The question was at which biaxial strain in the (0001) plane the mean nearest-neighbour distance of Rh2O3 (R-3c) would reach 2.0493 Å, within 0.0009 Å. Calculations with SevenNet-0+D3(BJ) in SevenNet were used to answer it. Only the settings -0.8, 0, +0.8 and +1.6 % were open to calculation.

The first run, at -0.8 %, gave 2.0371 Å. So far the result had been too low. It is known that stretching a crystal usually moves its atoms apart. The search therefore moved to +0.8 %, and this gave 2.0487 Å. It fell within the tolerance, so the search stopped at this point.